### Finding the biaxial strain in the (001) plane that gives Cs2CdPbBr6 (Fm-3m) its target volume per atom

The question for Cs2CdPbBr6 (Fm-3m) is at which biaxial strain in the (001) plane its volume per atom reaches 36.947 Å³, within 0.100 Å³. We answer it with PBEsol calculations in Quantum ESPRESSO. For this study, runs are limited to -2, -1, 0, +1 and +2 %, with nothing in between.

At -1 %, the first result is 35.904 Å³. So far the result is too low. We know that stretching a crystal usually gives it more volume, so that points to +1 % as the next setting. It gives 36.971 Å³. The search ends here, since this is within the tolerance. Total: two runs.